At what biaxial strain in the (11-20) plane does Ga5Sb2As3 (R3m) have a mean nearest-neighbour distance of 2.5553 Å, to within 0.0020 Å? I find out with calculations in UPET, using PET-OMat-S. Calculations can be done at 0, +1.2, +2.4 and +3.6 % and at no other settings.

Beginning with 0 %, I get 2.5382 Å.

So far the result is too low. It is known that stretching a crystal usually moves its atoms apart. This points me to +1.2 %, and that run gives 2.5547 Å.

The result falls inside the tolerance, and I stop the search at this point.